Of 8 films with (001) faces that contain selenium, which reaches an electron affinity of 4.23 eV (tolerance 0.09 eV)? Each candidate is calculated in turn with r2SCAN in VASP 6.6.1.

Earlier calculations give the following mean nearest-neighbour distance for the candidates.

```
candidate      crystal structure    film  mean nearest-neighbour distance (Å)
CaSe(001)              rock salt  14.7 Å                                 2.94
KHgSe(001)                  C2/m  21.7 Å                                 2.94
BaSe(001)              rock salt  16.7 Å                                 3.28
PtSnSe(001)                P2_13  12.7 Å                                 2.53
Pb3TeSe2(001)               Immm  19.8 Å                                 3.01
PdSe2(001)                  Pa-3   6.2 Å                                 2.47
LuAgSe2(001)          P2_12_12_1   6.7 Å                                 2.56
Pb3Se2S(001)                Immm  19.2 Å                                 2.95
```

The choice of candidate relies on earlier results for films with (001) faces that contain selenium, in which a larger mean nearest-neighbour distance mostly came with a smaller electron affinity.

The first candidate, KHgSe(001), gives 2.40 eV.

A smaller mean nearest-neighbour distance should raise the result. Candidate PtSnSe(001) (2.53 Å) gives 4.63 eV.

From a linear estimate the target lies at a mean nearest-neighbour distance of about 2.60 Å. LuAgSe2(001), with 2.56 Å, comes nearest of those left and gives 3.78 eV.

No crystal found. The results and the search rule place the mean nearest-neighbour distance of the wanted crystal between 2.53 Å and 2.56 Å. None of the remaining untried candidates lies in that interval. Nearest value: 4.63 eV, for PtSnSe(001).